Using PBEsol in VASP, the mean nearest-neighbour distance was calculated for one candidate at a time, to find which of 15 crystals that contain iridium reaches 2.457 Å, within 0.010 Å.

The table below gives the mean atomic mass of each candidate, which is known beforehand.

\begin{tabular}{lrr}
\hline
candidate & structure & mean atomic mass (u) \\
\hline
MnIr3 & P6\_3/mmc & 158 \\
NdIrO3 & cubic perovskite & 77 \\
CoIrRuSi6 & I4mm & 58 \\
Co4Ir & I4/mmm & 86 \\
TaAlCoIr & P4mm & 115 \\
CoIr2 & CdI2 type & 148 \\
PtIr4 & I4/m & 193 \\
Al5Ni2IrRu & Pmm2 & 61 \\
NdIrGe3 & I4mm & 111 \\
HoIr2Sn2 & I4/mmm & 157 \\
Ir3Ru7 & P-6m2 & 128 \\
MnAl5Co2PtIr & Pm & 70 \\
Li2InIr & F-43m & 80 \\
NiIr3Si8 & Pm-3m & 72 \\
Ir2RuSi6 & P-3m1 & 73 \\
\hline
\end{tabular}

Within crystals that contain iridium, the mean atomic mass and the mean nearest-neighbour distance have mostly risen together in earlier results: a higher mean atomic mass, a larger mean nearest-neighbour distance. That helps decide where to look. Starting with HoIr2Sn2, the calculated mean nearest-neighbour distance is 2.738 Å. Above the target, so the search turns to a lower mean atomic mass. For Co4Ir, with a mean atomic mass of 86 u, the result is 2.460 Å. So this is the crystal we were after, and no further candidates need checking.